### Thickness of a film with (110) faces required for a given minimum direct gap of KCl (CsCl type)

Question: at which thickness of a film with (110) faces does the minimum direct gap of KCl (CsCl type) reach 4.187 eV, within 0.006 eV? Calculations with PBE in FLEUR are used to answer it. The available settings are restricted to 8.1, 10.9, 13.6 and 16.3 Å.

A first calculation at 16.3 Å gives 4.311 eV. Because the starting setting lies at the edge of the range and its result is too high, the remaining settings all lie on one side. Of these, 13.6 Å is run next and yields 4.289 eV. Continuing in the same direction, the next run is at 10.9 Å. It gives 4.270 eV. Still short of the target, so the setting is pushed further to 8.1 Å. Result: 4.187 eV. This meets the target of 4.187 eV within the tolerance, and the search is complete after four runs.